**On the share of Te replaced by S required for a chosen density in MgTe (rock salt)**

We determine the share of Te replaced by S at which the density of MgTe (rock salt) reaches 3.34 g/cm³ to within 0.10 g/cm³, using PET-OMAD-S calculations in UPET. No settings other than 0, 25, 50, 75 and 100 % were included in the calculations.

The search begins at 50 %, where the value is 3.96 g/cm³. With the result too high and only one point available, the trend cannot be inferred, so we also calculate at 75 %, obtaining 3.38 g/cm³. The result agrees with 3.34 g/cm³ to within the tolerance, so the search ends here, after two runs in total.